Target: a lattice parameter c of 5.856 Å within 0.005 Å for LaHfNO2 (Pmma). Variable: pressure. Calculations: PBEsol, VASP. The admissible settings are 0, 3, 6, 9 and 12 GPa, and no others.

At 0 GPa, the first run gives 5.929 Å. The value is too high. Given that pressure usually shortens the lattice parameters, the appropriate next setting is 3 GPa. The run with 3 GPa gives 5.898 Å. The last two runs, joined by a straight line, put the target near 7.1 GPa. Run at 6 GPa, the closest available: 5.871 Å. A straight line through the last two runs reaches the target at about 7.7 GPa. The nearest available setting is 9 GPa, which gives 5.845 Å. Between 6 GPa and 9 GPa there is no further setting, and the target of 5.856 Å lies between their results. Neither result is within the tolerance. The best available is 9 GPa, which gives 5.845 Å. Interpolating linearly gives an estimate of about 7.7 GPa for the target.